Task: among 13 crystals of three elements, find one with a Debye temperature of 328.60 K (tolerance 10.00 K). Method: MACE-MPA-0, in MACE, one candidate per run.

Already available for all candidates is the mean atomic mass:

```
candidate         structure  mean atomic mass (u)
ZnAg2O2              P2_1/c                 62.62
Y3AlN4                 R-3m                 43.72
ZrNiF6                Fm-3m                 32.99
Sn2SO3                 R-3m                 52.91
BaGeO3                 R-3m                 51.59
Hf2GeC                 Imm2                110.41
HfMnSi                 Cmcm                 87.17
TaNbSe5                C2/m                 95.53
In3NiAg                P3m1                102.20
CuAu3Sn4               C2/m                141.16
NbWC                   P3m1                 96.25
CaMgSe2                C2/m                 55.58
ZrGeO3     cubic perovskite                 42.37
```

In earlier results for crystals of three elements, the Debye temperature is mostly lower where the mean atomic mass is higher. This is used to select among the candidates.

Starting with ZrGeO3, the Debye temperature comes out as 393.60 K. Too high. Next candidate, higher in mean atomic mass: CaMgSe2 (55.58 u), with 231.58 K. A straight line through the last two results puts the target at a mean atomic mass of about 47.67 u. Nearest among those left: BaGeO3 (51.59 u), which gives 432.33 K. Since the last result is too high, the next candidate has a higher mean atomic mass: Sn2SO3, at 52.91 u, giving 330.44 K. This meets the target of 328.60 K, so the search ends with this crystal.